Adjustment of biaxial strain in the (001) plane to reach a chosen density for TiN (rock salt)

This section determines the biaxial strain in the (001) plane at which the density of TiN (rock salt) reaches 5.84 g/cm³, within 0.02 g/cm³. The answer is obtained from MEAM calculations in LAMMPS. The available runs are restricted to the settings -4.5, -3, -1.5 and 0 %.

The initial run is made at 0 % and gives 5.40 g/cm³. As the current value is too low and stretching a crystal usually lowers its density, the search moves to -1.5 %. The result there is 5.54 g/cm³. A straight line through the last two runs reaches the target at about -4.7 %. The nearest available setting is -4.5 %, which gives 5.83 g/cm³. The result agrees with the target of 5.84 g/cm³ within the tolerance, so no further run is needed.